At which strain along [010] under uniaxial stress does the volume per atom of Y2ScAlN4 (C2/m) come to 12.263 Å³, within 0.008 Å³? We settle this by calculations with PET-MAD-S 1.6 in UPET 0.3.1. Calculations are available only at the following settings: -1, 0, +1 and +2 %.

The search opens with a run at +2 %, which gives 12.373 Å³. The value so far is too high. Since stretching a crystal usually gives it more volume, the next setting to try is +1 %, which gives 12.315 Å³.

Drawing a straight line through the two most recent results, the target lies at roughly +0.1 %. At the nearest setting, 0 %, the result is 12.258 Å³. The result lies within the tolerance of the target value, so no further runs are needed.

The following table gathers the runs described in this section, arranged in the order in which they were performed.

```
strain (%)	volume per atom (Å³)
2	12.373
1	12.315
0	12.258
```